Target: a minimum direct gap of 1.471 eV for Li4Nb4SO7 (Cm), within 0.005 eV, reached by adjusting the biaxial strain in the (001) plane. Method: PBEsol, in ABINIT. We can perform runs at 0, +0.75, +1.5 and +2.25 %, but at no other settings.

The first run, at 0 %, gives 1.514 eV. The value obtained at the extreme setting used first is too high. This leaves only the settings on one side to be examined, beginning with +0.75 %, for which the calculation gives 1.513 eV. The change was in the right sense but too small. A run further along, at +1.5 %, returns 1.468 eV. This value satisfies the tolerance, so the protocol stops at this point. Between the runs, an interpolation places the exact value of 1.471 eV near +1.450 %.